**Locating the pressure at which MnGeO3 (R-3) attains a target band gap**

At what pressure does MnGeO3 (R-3) attain a band gap of 2.303 eV, to within 0.020 eV? Calculations with LAK in VASP are used to answer this. The calculations were performed on structures that had been relaxed with r2SCAN beforehand. Within this study, a crystal can be evaluated at 0, 5, 10, 15 and 20 GPa only.

The first run, at 20 GPa, gives 2.612 eV. The first run lay at the limit of the available settings, and its value is too high. Of the settings left, 10 GPa is taken next. The result is 2.465 eV.

A straight line through the last two results reaches the target at about -1.0 GPa. The nearest available setting, 0 GPa, gives 2.312 eV. This is within the tolerance around the target, and no further runs are needed. The search required three runs in total.